# Workflow record: Poisson's ratio of BaO (rock salt) controlled by share of Ba replaced by Cd

The question was which share of Ba replaced by Cd gave BaO (rock salt) a Poisson's ratio of 0.301, within 0.002. It was answered with calculations using MACE-MPA-0 in MACE. Calculations could be carried out only at 0, 25, 50, 75 and 100 %.

Starting at 100 %, the calculated value was 0.346. A value that was too high came from the first run, which had used the setting at the end of the range. The search therefore continued with 75 % on the only side left, and this run gave 0.306. Continuing in the same direction, the next run was made at 25 %. The result was 0.279. Since the target fell between the values at 25 % and 75 %, 50 % was chosen next. It gave 0.302. This value was accepted as within the tolerance, which ended the search. An interpolation between the runs placed the exact value of 0.301 at about 48.9 %.